# Dependence of the effective hole mass of NaLiS2 (P3m1) on share of S replaced by Se

This entry determines the share of S replaced by Se at which the effective hole mass of NaLiS2 (P3m1) reaches 0.982 mₑ, within 0.030 mₑ, using PBE+D3(BJ) calculations in VASP. Structural relaxation preceded these calculations and was done with PBE. The data cover the settings 0, 25, 50, 75 and 100 % and no others.

At 0 %, the starting point, the result is 1.562 mₑ. Too high a value at the very first setting, which lies at one end of the range, leaves settings on one side only. Of these, 25 % is tried next and gives 1.421 mₑ. The direction was right but the step too small. At 50 %, further on, the result is 1.339 mₑ.

A further step in the same direction, to 75 %, returns 1.312 mₑ. Moving further in the same direction, to 100 %, gives 1.001 mₑ. With that, the result lies within the tolerance, and the search stops after five runs.